The strain along a shortest lattice vector under uniaxial stress is adjusted until the minimum direct gap of Sb4Te3Se3 (single layer) lies within 0.01 eV of 0.86 eV. Each run uses PBE as implemented in GPAW 26.7.0. Runs could be carried out at 0, +0.75, +1.5 and +2.25 % and at no other setting.

At 0 %, the result is 0.93 eV. The first run was made at an extreme setting. Its result was too high. This left only the settings on one side as candidates. The next choice was +1.5 %, which gave 0.86 eV. The result meets the target of 0.86 eV within the tolerance. No further run is needed, and the search ends after two runs.